Search over the number of layers for a specified ionisation energy in WS2 (P6_3/mmc)

This workflow searches for the number of layers that brings the ionisation energy of WS2 (P6_3/mmc) to 5.50 eV (tolerance 0.03 eV). Each run is an LDA calculation in GPAW. Runs are possible at 1, 2, 3 and 5 layers and at no other setting.

A first calculation at 3 layers returns 5.36 eV.

This is too low, and one run does not show which way to go, so a second run is made at 2 layers. It gives 5.50 eV. That is within the tolerance of the target value, and no further runs are needed.